HSE06 calculations in VASP 6.6.1, one candidate at a time, are used to find which of 11 crystals of space group Amm2 reaches a band gap of 2.8 eV within 0.2 eV. The calculations use structures previously relaxed with r2SCAN. Already known for all candidates is the mean atomic mass, shown below.

```json
[
  {"candidate": "PtRu2W", "mean atomic mass (u)": 145.3},
  {"candidate": "Nb2PtW", "mean atomic mass (u)": 141.2},
  {"candidate": "Hf2SnPb3O9", "mean atomic mass (u)": 82.8},
  {"candidate": "TaNb2AsO10", "mean atomic mass (u)": 43.0},
  {"candidate": "Zr3SiO8", "mean atomic mass (u)": 35.8},
  {"candidate": "Ba2HfTiO6", "mean atomic mass (u)": 59.7},
  {"candidate": "BaTi2SnO6", "mean atomic mass (u)": 44.8},
  {"candidate": "Ag2HgSnTe4", "mean atomic mass (u)": 130.7},
  {"candidate": "InAgSe2", "mean atomic mass (u)": 95.2},
  {"candidate": "Al2Ga2SbP3", "mean atomic mass (u)": 51.0},
  {"candidate": "KLaHf2O6", "mean atomic mass (u)": 63.1}
]
```

Among crystals of space group Amm2, a higher mean atomic mass has mostly gone with a smaller band gap in earlier results, and this guides the search.

1. The first candidate, PtRu2W, gives 0.0 eV.
2. Since the value lies below the target, we turn to InAgSe2, whose mean atomic mass is lower at 95.2 u. It gives 0.0 eV.
3. To raise the result, the next candidate has a lower mean atomic mass: BaTi2SnO6 at 44.8 u, yielding 2.8 eV.

This crystal fulfils the requirement, and the search is complete after three runs.